Searching films with (100) faces for a wanted ionisation energy

We search 15 films with (100) faces for an ionisation energy of 7.376 eV, within 0.100 eV, and calculate the ionisation energy for one candidate at a time with PBEsol in GPAW with local orbitals.

Earlier calculations give the band gap of each candidate, as listed below.

```
candidate         crystal structure                    film  band gap (eV)
Mg2Zn3Te5(100)                 Imm2                   8.8 Å           2.12
NaInTeSe(100)                  C2/m                   8.0 Å           1.79
MgAs2O6(100)               P4_2/mnm                   4.5 Å           2.54
TiSiO4(100)                    Cmmm                  12.5 Å           1.11
In2Te5(100)                    I4/m                  12.0 Å           0.92
MgTa2O6(100)               P4_2/mnm                   7.1 Å           3.04
ZrGeO4(100)                    C2/m                  11.2 Å           3.21
TiO2(100)                  I4_1/amd                   7.5 Å           2.25
AlGaInBiSb4(100)                I-4                   6.4 Å           0.66
HfTiO4(100)                    C2/m                  12.1 Å           2.98
SiGeSn(100)                    Imm2         8.2 Å, H-capped           0.96
Mg3ZnSnO5(100)                    –  9 Å, Sn at the surface           0.69
Al3Sb2P(100)                   Imm2                  10.5 Å           0.62
ZnO(100)                   P4_2/mnm                   5.5 Å           1.41
Zn2GeSn2O8(100)                C2/m                  15.6 Å           1.76
```

The choice follows a trend from earlier results. In films with (100) faces, the ionisation energy is mostly higher when the band gap is larger.

1. Our first calculation treats NaInTeSe(100) and gives an ionisation energy of 5.783 eV.
2. With the result below the target, we turn to a larger band gap. The candidate HfTiO4(100) has a band gap of 2.98 eV and gives 7.467 eV.

The result falls within the tolerance, so this is the crystal the search is after.